The mean nearest-neighbour distance of FeNi3 (Cu3Au type) as a function of biaxial strain in the (110) plane, with a search for a target value

The question is which biaxial strain in the (110) plane brings the mean nearest-neighbour distance of FeNi3 (Cu3Au type) to 2.453 Å within 0.002 Å. I calculate this with PBEsol in VASP 6.6.1. I can give results for 0, +0.8, +1.6 and +2.4 % only, since these are the settings at which runs are possible.

The run at 0 % comes first and gives 2.465 Å.

At the extreme setting used first, the computed value is too high. The remaining settings lie on a single side, and +0.8 % is taken next. It gives 2.452 Å.

This is within the tolerance, so I stopped after two runs.

An interpolation between runs puts exactly 2.453 Å at about +0.738 %.